### CuO (P4_2/mmc): the pressure that gives a chosen volume per atom

Calculations with PET-MAD-S 1.6 in UPET 0.3.1 are used to find the pressure that brings the volume per atom of CuO (P4_2/mmc) to 10.47 Å³, within 0.03 Å³. Calculations can be done at 0, 2, 4, 6 and 8 GPa and at no other setting.

At 0 GPa, the first run gives 10.68 Å³. It is known that pressure lowers the volume per atom. With the current value too high, the search continues at 2 GPa, which yields 10.53 Å³. Moving in the same direction, since the last step did not go far enough, the next run at 6 GPa yields 10.26 Å³. The results at 2 GPa and 6 GPa enclose the target. The next run is therefore at 4 GPa, between them, and yields 10.39 Å³. Since 2 GPa and 4 GPa are neighbours and their results bracket 10.47 Å³ without either falling within the tolerance, the search stops here. Of the two, 2 GPa is closer, at 10.53 Å³, and a straight line between them meets the target at about 2.9 GPa.